Selection by formation energy among crystals of four elements

Among 14 crystals of four elements, one with a formation energy of −3.175 eV/atom, within 0.100 eV/atom, is sought. Candidates are calculated one at a time with r2SCAN in VASP 6.6.1. The table lists the mean nearest-neighbour distance of each candidate, as obtained in earlier calculations.

\begin{tabular}{lrr}
\hline
candidate & structure & mean nearest-neighbour distance (Å) \\
\hline
K2PbPBr & Cmmm & 2.9864 \\
AlGaIn6N8 & P3m1 & 2.0082 \\
Sc3Al3Ga2N8 & Cm & 2.0447 \\
LaAlAg2O4 & C2/m & 2.0243 \\
Na2SrSiS4 & I-42m & 2.3912 \\
ZrSnPb2O6 & Amm2 & 2.1053 \\
LuAl2GaO6 & P4/mmm & 1.9684 \\
Ba3SrSn2O8 & Cm & 2.2161 \\
Ba6SiGeO2 & P4/mmm & 2.9050 \\
CdAg2SiTe4 & I-42m & 2.6421 \\
AlGaIn2Se4 & I222 & 2.6610 \\
Cs2PtCl3F3 & Fmm2 & 2.3994 \\
Hf2TiGeO8 & P2 & 1.9281 \\
CsLuTi2O6 & Amm2 & 2.0033 \\
\hline
\end{tabular}

Earlier results for crystals of four elements show that a larger mean nearest-neighbour distance mostly goes with a higher formation energy. This guides the choice among the candidates.

The first candidate is AlGaIn6N8, with a formation energy of −0.368 eV/atom. Too high. Next is LuAl2GaO6, whose mean nearest-neighbour distance is smaller at 1.9684 Å, giving −2.595 eV/atom. This is too high, so a crystal with a smaller mean nearest-neighbour distance comes next: Hf2TiGeO8, with 1.9281 Å. It gives −3.198 eV/atom. With the result inside the tolerance of the target, this crystal is the one sought. The search took three runs.